The biaxial strain in the (001) plane at which the volume per atom of YFe2Ge2 (I4/mmm) reaches 16.013 Å³, within 0.002 Å³, is sought by calculations with MACE-MPA-0 in MACE. Runs are possible only at the following settings: 0, +0.75, +1.5 and +2.25 %.

A first run is made at 0 % and gives 15.987 Å³. The value obtained so far is too low. Since stretching a crystal usually gives it more volume, +0.75 % was run next, and 16.013 Å³ was obtained. This is within the tolerance, and the search ends after two runs.